Matching a wanted ionisation energy within films that contain arsenic

We search 16 films that contain arsenic for an ionisation energy of 5.38 eV, within 0.03 eV. Each candidate is calculated in turn with PBEsol in VASP. The table below gives the band gap of every candidate. These values come from earlier calculations.

| candidate | crystal structure | film | band gap (eV) |
|---|---|---|---|
| Cd2As2O7(110) | – | 11 Å, O at the surface | 1.9 |
| ZnSnSbAs(110) | – | 9 Å, As at the surface | 0.3 |
| Ga5AsP4(11-20) | R3m | 7.8 Å | 1.1 |
| GaIn2As2P(11-20) | P3m1 | 8.3 Å | 1.1 |
| Al3SbAs2(100) | Imm2 | 4.1 Å | 1.7 |
| Al6SbAs3P2(10-10) | P31m | 18.1 Å | 1.4 |
| GaAlAs2(100) | Pmn2_1 | 6.0 Å | 0.2 |
| Al4Sb3As(010) | Cm | 8.6 Å | 0.7 |
| GaIn2AsP2(010) | Imm2 | 8.2 Å | 1.0 |
| Ga2In2SbAs3(010) | Cm | 8.5 Å | 0.9 |
| Ga2InAsP2(010) | Imm2 | 4.0 Å | 1.2 |
| Al2Ga4Sb3As3(11-20) | – | 8 Å, Sb at the surface | 0.4 |
| AlAs(001) | Pa-3 | 13.9 Å | 1.0 |
| GaIn4AsP4(010) | Cm | 4.1 Å | 1.7 |
| BAs(110) | zinc blende | 6.7 Å | 0.3 |
| Ga2In2As3P(010) | Cm | 10.3 Å | 0.8 |

The choice follows a trend seen in earlier results for films that contain arsenic. Those with a larger band gap mostly have a higher ionisation energy. The search begins with GaAlAs2(100), which gives an ionisation energy of 5.23 eV. This lies below the target. We therefore try ZnSnSbAs(110), whose band gap is larger, at 0.3 eV. Its result is 4.75 eV. The result for ZnSnSbAs(110) moved away from the target. This goes against the rule of thumb. So the band gap is not all that counts. The search goes on. Since the result is too low, Ga2In2As3P(010) comes next. Its band gap of 0.8 eV is larger. The calculation gives 4.97 eV. The value falls short of the target. A larger band gap is called for. Ga2InAsP2(010) has 1.2 eV and gives 4.95 eV. Ga2InAsP2(010) does not follow the rule of thumb. Its result is further from the target. Other factors besides the band gap must matter. We go on. Since the result is too low, GaIn4AsP4(010) comes next. Its band gap of 1.7 eV is larger. The calculation gives 5.38 eV. This is the crystal that was sought.